Sought: a crystal among 16 crystals of space group P4/nmm whose formation energy is -0.3184 eV/atom, within 0.0400 eV/atom. The formation energy is obtained with r2SCAN+SOC in the unnamed plane-wave code, for one candidate at a time. The candidates are listed below together with their known mean atomic mass.

| candidate | mean atomic mass (u) |
|---|---|
| TaSiSb | 110.27 |
| TaSiAs | 94.65 |
| Lu2BiP | 147.47 |
| InCu2 | 80.64 |
| LaAgBiSb | 144.38 |
| Cu2Ag | 78.32 |
| Lu2BiAs | 158.46 |
| Cu2Sn | 81.93 |
| NbAlC | 43.97 |
| TaSiP | 80.00 |
| TaWGe | 145.81 |
| NbSiC | 44.33 |
| NbWC | 96.25 |
| AlCu2 | 51.36 |
| TaVGe | 101.51 |
| LaPdBiSb | 144.02 |

Among crystals of space group P4/nmm, a higher mean atomic mass has mostly been found together with a lower formation energy in earlier results, and the selection was guided accordingly. The first candidate is InCu2, and its formation energy comes out as 0.0389 eV/atom. Since the value is too high, a candidate with a higher mean atomic mass is chosen. TaSiSb (110.27 u) gives -0.3134 eV/atom. The search ends with TaSiSb, which gives -0.3134 eV/atom. Two runs were needed.